Selecting one of the crystals that contain hafnium by its formation energy

Calculations with MACE-MPA-0 in MACE search 12 crystals that contain hafnium for a formation energy of −3.322 eV/atom, within 0.100 eV/atom. One candidate is calculated at a time.

The table lists the candidates with their mean nearest-neighbour distance. The values come from earlier calculations.

| candidate | structure | mean nearest-neighbour distance (Å) |
|---|---|---|
| HfPtSi | Pnma | 2.564 |
| ZrHfSiSnO8 | Pmmm | 1.979 |
| HfTiSn2O6 | Fm-3m | 2.157 |
| ZrHfWC | P-6m2 | 2.412 |
| Hf2InN | P6_3/mmc | 2.453 |
| ZrHfTiO6 | Imm2 | 2.140 |
| HfV2Si | Heusler | 2.685 |
| ZrHf2TiO8 | C222 | 2.024 |
| Zr2HfGeS8 | C222 | 2.480 |
| CaHfRu4Ge4 | C2/m | 2.546 |
| Hf3MoN2 | Amm2 | 2.166 |
| HfTa2CN2 | P-3m1 | 2.203 |

For crystals that contain hafnium, earlier results link a larger mean nearest-neighbour distance with a higher formation energy in most cases. The choice of the next candidate followed this rule. ZrHf2TiO8 is calculated first. Its formation energy comes out as −3.533 eV/atom. The result is too low. The next crystal, ZrHfTiO6, has a larger mean nearest-neighbour distance of 2.140 Å. It yields −3.326 eV/atom. The crystal meets the condition. The search took two runs.